Problem: find the pressure at which the lattice parameter c of H2C4SN (P2_1/c) reaches 6.3968 Å within 0.0300 Å. The lattice parameter c is calculated with r2SCAN+rVV10 in VASP. Calculations are available only at the following settings: 0, 2, 4 and 6 GPa.

At 0 GPa the calculation yields 6.8931 Å. Present result: too high. Relevant relation: pressure usually shortens the lattice parameters. Next setting: 2 GPa. Result at 2 GPa: 6.5802 Å.

From the last two runs a linear estimate gives about 3.2 GPa, so the next run is at 4 GPa, the nearest setting to it. It returns 6.4030 Å. The tolerance is met, and no further runs are needed. The search took three runs.

The following table lists each run described above, in the order performed.

```
pressure (GPa),c (Å)
0,6.8931
2,6.5802
4,6.4030
```